Which of 12 films that contain lanthanum reaches a surface energy of 0.68 J/m², within 0.03 J/m²? To answer this, I computed the surface energy of one candidate at a time with PET-OMAD-S in UPET. Table 1 lists the mean nearest-neighbour distance of each candidate, taken from earlier calculations.

| candidate | crystal structure | film | mean nearest-neighbour distance (Å) |
|---|---|---|---|
| LaInO3(100) | Pnma | 8.9 Å | 2.173 |
| CaLaCu4Ge4(010) | C2/m | 8.4 Å | 2.519 |
| LaCuSb2(100) | P4/nmm | 8.8 Å | 2.781 |
| La4S3N2(100) | Pnnm | 6.8 Å | 2.522 |
| LaIrGe3(100) | I4mm | 8.8 Å | 2.566 |
| LaB6(111) | Pm-3m | 7.2 Å | 1.830 |
| LaPd2Sb2(100) | P4/nmm | 4.6 Å | 2.692 |
| LaBi(001) | rock salt | 19.7 Å | 3.257 |
| LaZnPO(101) | P4/nmm | 3.6 Å | 2.310 |
| LaAl3Au(100) | I4mm | 8.7 Å | 2.673 |
| LaRuSi3(100) | I4mm | 8.5 Å | 2.499 |
| LaSb2(110) | Cmce | 4.5 Å | 2.981 |

Earlier results for films that contain lanthanum show that those with a larger mean nearest-neighbour distance mostly have a lower surface energy. I used this trend to guide the choice of candidates.

The first candidate was LaIrGe3(100), for which I obtained a surface energy of 0.97 J/m².

That is too high. Moving to a larger mean nearest-neighbour distance, I calculated LaCuSb2(100), whose mean nearest-neighbour distance is 2.781 Å, and found 0.71 J/m².

This agrees with 0.68 J/m² within the tolerance, so no further candidates needed to be examined.